My aim was to find the biaxial strain in the (11-20) plane for which the volume per atom of MgSnN2 (R3m) comes to 14.02 Å³ with an accuracy of 0.03 Å³. I did this with LDA in SIESTA. I could only run the calculations at 0, +1, +2 and +3 %.

For a starting point I chose +3 %. This gave 14.64 Å³. Because stretching a crystal usually gives it more volume, and my value was too high, I tried +2 % next and obtained 14.43 Å³. From a linear estimate based on the last two runs, the target should be at about 0.0 %. I ran the closest available setting, 0 %, and got 14.03 Å³. That is close enough to the target of 14.02 Å³, and the search ended after three runs.